The goal is to find, among 8 crystals of two elements, one with a band gap of 1.37 eV ± 0.04 eV. Each candidate is calculated with N12 in VASP. Structure relaxation was done earlier, with r2SCAN+D3(BJ). The table below lists the known mean atomic mass for every candidate.

```
candidate,structure,mean atomic mass (u)
HfS3,P2_1/m,68.7
SiS2,CdI2 type,30.7
HfS2,P2_1/m,80.9
TiSe2,R-3m,68.6
HfS2,CdI2 type,80.9
SiSe2,CdI2 type,62.0
SnS2,P6_3mc,60.9
SiO2,CdI2 type,20.0
```

In earlier results for crystals of two elements, the band gap is mostly smaller where the mean atomic mass is higher. The search relies on this within these crystals.

1. For SiSe2, the first candidate, the calculated band gap is 0.54 eV.
2. The value falls short. SnS2, with a lower mean atomic mass of 60.9 u, is tried next and gives 1.36 eV.

This crystal meets the target of 1.37 eV within tolerance, so the search stops.